Target: a minimum direct gap of 1.117 eV, within 0.050 eV, among 11 crystals that contain tin. Candidates are computed one by one using r2SCAN in GPAW. The geometries come from an earlier rev-vdW-DF2 relaxation.

Listed below is the mean atomic mass of each candidate, already known:

\begin{tabular}{lr}
\hline
candidate & mean atomic mass (u) \\
\hline
CdSnO2 (P4mm) & 65.8 \\
PtSn3Se8 (C2/m) & 98.6 \\
SnPbSe2 (P4mm) & 121.0 \\
GeSnSe2 (Pmn2\_1) & 87.3 \\
Sn2OF2 (C2/m) & 58.3 \\
GeSnO2 (P4mm) & 55.8 \\
GeSnSeS (Pm) & 75.6 \\
SnPbSeS (P3m1) & 109.2 \\
Sn2H2Se (C2/m) & 63.7 \\
MgGeSn2O4 (Cm) & 49.8 \\
GeSnS2 (Cmc2\_1) & 63.9 \\
\hline
\end{tabular}

For crystals that contain tin, earlier results mostly pair a higher mean atomic mass with a smaller minimum direct gap, and this guides the search.

For GeSnO2, the first candidate, the result is 2.220 eV.

Since the value is too high, we pick PtSn3Se8 with its higher mean atomic mass (98.6 u) and obtain 1.096 eV.

That matches 1.117 eV within tolerance, and this crystal is the one looked for, found after two runs.